Finding a target maximum zone-centre phonon frequency without LO shift among crystals of space group Pmn2_1

We search 14 crystals of space group Pmn2_1 for a maximum zone-centre phonon frequency without LO shift of 603.37 cm⁻¹, within 10.00 cm⁻¹. The calculations use PBE in CP2K. One candidate is done at a time.

From earlier calculations, the mean nearest-neighbour distance is known for every candidate. It is listed below.

```
candidate  mean nearest-neighbour distance (Å)
InAlN2                                  1.9659
Al2AsP                                  2.4086
Si3Ge                                   2.3781
TiPdSi2                                 2.5537
Pt2SiGe                                 2.4839
Ge3C                                    2.0535
NiPdGe2                                 2.4512
Ru2SiGe                                 2.4765
Al2SbAs                                 2.5362
AlTlAsP                                 2.5044
AlNiPdBi                                2.6080
Al2AsN                                  2.0444
AlInAsP                                 2.4827
Pd2SiGe                                 2.5019
```

In crystals of space group Pmn2_1, the maximum zone-centre phonon frequency without LO shift is mostly lower where the mean nearest-neighbour distance is larger. Earlier results show this, and we use it to choose.

For Pt2SiGe, the first candidate, the calculation gives 379.65 cm⁻¹.

The value falls short. The choice moves to a smaller mean nearest-neighbour distance: Ge3C, at 2.0535 Å. It gives 605.51 cm⁻¹.

This is the crystal that was sought.